Among 13 crystals that contain tin, which one has a volume per atom of 28.0 Å³ (within 0.6 Å³)? We compute candidates singly with PBEsol in VASP.

We start from the known mean atomic mass of all candidates:

| candidate | structure | mean atomic mass (u) |
|---|---|---|
| InNi9Sn2 | P-6m2 | 73 |
| Ti2GeSnO6 | Fm-3m | 38 |
| KScSn2O6 | Pmm2 | 42 |
| LaSn2 | Cmce | 125 |
| MgZrRuSn | F-43m | 84 |
| SnO2 | Pbca | 50 |
| BaCaSnO4 | Cmc2_1 | 51 |
| Cu4SnAs | P4mm | 75 |
| SiGe2Sn3N8 | Cm | 46 |
| SiGeSnPbO8 | P2 | 46 |
| Au3Pd3Sn2 | P-6m2 | 143 |
| HfSn3Se8 | P-4m2 | 97 |
| Zr2SiSnO8 | Pmmm | 38 |

Earlier results on crystals that contain tin guide the search. In that group, crystals whose mean atomic mass is higher mostly have a larger volume per atom.

BaCaSnO4 comes first. Its volume per atom is 15.0 Å³. Too low, so we turn to a higher mean atomic mass and pick LaSn2 (125 u). The result is 28.4 Å³. That matches the target 28.0 Å³ within the tolerance, and the search stops at this crystal after two runs.